At which biaxial strain in the (0001) plane does the density of In2TeSe (P-6m2) reach 5.572 g/cm³, within 0.010 g/cm³? This is determined by calculations with r2SCAN+D3(BJ) in GPAW. No settings other than 0, +1.5, +3 and +4.5 % were considered in the calculations.

At +1.5 %, the first run yields 5.468 g/cm³. The next run used 0 %, which gave 5.575 g/cm³. This setting was chosen on the side indicated by physics, since stretching a crystal usually lowers its density and the preceding value was too low. The deviation from the target is within the tolerance. The search was therefore closed. By interpolation between the runs, a value of exactly 5.572 g/cm³ corresponds to about +0.04 %.